At which strain along [010] under uniaxial stress does the mean nearest-neighbour distance of Zr2Hf3N5 (Immm) come to 2.19 Å, within 0.01 Å? This question is addressed by PBEsol calculations performed with Quantum ESPRESSO 7.5. Runs are available exclusively at -4.5, -3, -1.5 and 0 %, and no intermediate settings were examined.

Starting at 0 %, we obtain 2.24 Å. The present value is too high. Because stretching a crystal usually moves its atoms apart, the appropriate next setting is -3 %, and this yields 2.19 Å. As this matches 2.19 Å within the tolerance, the procedure is complete after two runs.